Calculations with PET-MAD-S 1.6, run in UPET, are used to find the pressure that gives TaNb2GeO8 (Pmm2) a lattice parameter b of 3.5066 Å within 0.0040 Å. Runs may be made at 0, 2, 4 and 8 GPa. No other settings are possible.

The search begins at 2 GPa, with a result of 3.5156 Å.

It is known that pressure usually shortens the lattice parameters. With the current value too high, this points to 4 GPa as the next setting, which gives 3.5043 Å. The result lies within the tolerance of the target value, so the search is complete after two runs.